Finding the strain along [100] under uniaxial stress at which AgMo3 (P2/m) reaches a target volume per atom

We look for the strain along [100] under uniaxial stress that brings the volume per atom of AgMo3 (P2/m) to 16.05 Å³ (tolerance 0.01 Å³), using PET-MAD-S 1.6 in UPET 0.3.1. Runs are possible only at -1.5, 0, +1.5 and +3 %.

A run at 0 % opens the search with 15.99 Å³.

Because stretching a crystal usually gives it more volume, a value that is too low calls for a step toward +1.5 %. That run yields 16.06 Å³.

The result is close enough to the target of 16.05 Å³. The search stops here.